Task: find which of 9 crystals of three elements has a volume per atom of 19.15 Å³, within 0.30 Å³. The volume per atom is calculated for one candidate at a time with PBEsol in VASP. The table below gives the mean atomic mass of every candidate, known in advance.

```
candidate          mean atomic mass (u)
B4SbAs3 (P-43m)                      49
KNbF6 (P4_2/mcm)                     31
PrClO (P4/nmm)                       64
CoNiSe2 (R-3m)                       69
Lu3AlN (Pm-3m)                      113
GeSnC12 (R3m)                        24
K2PtI6 (Fm-3m)                      115
LiGa2Ag (Heusler)                    64
Hf3Ti2C5 (Immm)                      69
```

The choice of candidates follows a trend seen earlier for crystals of three elements. Where the mean atomic mass is higher, the volume per atom is mostly larger as well.

B4SbAs3 is calculated first and gives 14.67 Å³.

Below target. The next candidate, PrClO, has a higher mean atomic mass of 64 u and returns 17.78 Å³.

The value falls short of the target. Next is CoNiSe2, which has a higher mean atomic mass (69 u). Result: 17.05 Å³.

Contrary to the guiding rule, CoNiSe2 is further from the target. Other factors besides mean atomic mass are involved, and the search goes on. Since the result is below target, Lu3AlN is chosen for its higher mean atomic mass of 113 u. It gives 19.21 Å³.

The search ends here with this crystal. Total: four runs.